Pressure as a handle on the volume per atom of CdNiO4 (Amm2)

The goal is to find the pressure at which the volume per atom for CdNiO4 (Amm2) comes to 10.248 Å³, within 0.070 Å³. I ran vdW-DF-C09 calculations in SIESTA at several settings. Runs are limited to 0, 5, 10 and 15 GPa, and no other settings are available.

The first setting tried is 0 GPa, which gives 10.431 Å³. The current value is too high, and pressure lowers the volume per atom. That makes 10 GPa the sensible next step. It gave 9.829 Å³. A straight-line fit to the last two runs points to about 3.0 GPa. The nearest setting is 5 GPa, with a result of 10.105 Å³. That's where the search stops, with no setting inside the tolerance. The target, 10.248 Å³, lies between what 0 GPa and 5 GPa give, and those two are neighbours. 5 GPa is the closer of the pair at 10.105 Å³, and linear interpolation puts the crossing near 2.8 GPa.